Calculations with HSE06+D3(BJ) in VASP are used to find the thickness of a film with (10-10) faces at which the minimum direct gap of ZnSe (wurtzite) is 2.84 eV, within 0.03 eV. The calculations were performed on structures relaxed beforehand with PBE. Only the settings 3.5, 7, 10.5 and 14 Å are accessible to the calculations.

The search begins at 14 Å, where the value is 2.61 eV. The search began at an extreme of the available settings. The value obtained there was too low, which leaves only settings on one side. Of these, 10.5 Å is taken next and gives 2.70 eV.

The value moved towards the target but not far enough. Continuing in the same direction, the run at 7 Å gives 2.85 eV. This value meets the target of 2.84 eV within the tolerance, and no further run is needed.